We looked for the shear strain between [001] and [110] at which the mean nearest-neighbour distance of LiAu (CsCl type) comes to 2.634 Å, give or take 0.003 Å. All runs were done with PBE+D3(BJ) in CP2K. The available runs cover 0, +1.5, +3 and +4.5 %, and nothing in between or beyond.

Starting at +1.5 %, we get 2.613 Å.
That is too low, and one run doesn't show which way to go, so a second run follows at 0 %. It gives 2.632 Å.
That result is within the tolerance, which ends the search.